Which of 9 crystals of space group P4/mmm has a maximum atomic spin moment of 2.85 μB, within 0.07 μB? We calculate the maximum atomic spin moment for one candidate at a time with PBE in CP2K. The geometries come from an earlier relaxation with LDA.

Earlier calculations give the density of states near the Fermi level of each candidate:

\begin{tabular}{lr}
\hline
candidate & DOS within 0.2 eV of the Fermi level (states/eV per atom) \\
\hline
MnAl2Ni & 0.41 \\
NaMn6ZnN2 & 0.75 \\
Mn6ZnInN2 & 0.73 \\
TiMnPb2O6 & 0.13 \\
Ta2MnFe & 0.63 \\
La2ScFeO6 & 0.38 \\
Mn6ZnCuN2 & 0.86 \\
La2ScFeSe6 & 0.98 \\
SrFe2PbO6 & 0.22 \\
\hline
\end{tabular}

For crystals of space group P4/mmm, earlier results show that a higher density of states near the Fermi level mostly goes with a smaller maximum atomic spin moment. This guides the choice.

Starting with La2ScFeO6, we obtain 2.19 μB. The result falls short of the target, so a lower density of states near the Fermi level is needed. SrFe2PbO6 has 0.22 states/eV per atom and gives 2.88 μB. The target was 2.85 μB, and this crystal meets it. We stop after two runs.